**Setting the biaxial strain in the (001) plane to reach a chosen volume per atom in Cr2WB3 (Amm2)**

At which biaxial strain in the (001) plane does the volume per atom of Cr2WB3 (Amm2) come to 9.415 Å³? We accept results within 0.020 Å³. The calculations use PET-OMat-S in UPET. Only the following settings are possible for the runs: -2, -1, 0, +1 and +2 %.

We start at 0 %. The result is 9.161 Å³.

The value so far is too low. We know that stretching a crystal usually gives it more volume. So the next run used +2 %. It gave 9.401 Å³.

This is within the tolerance, and the search is finished.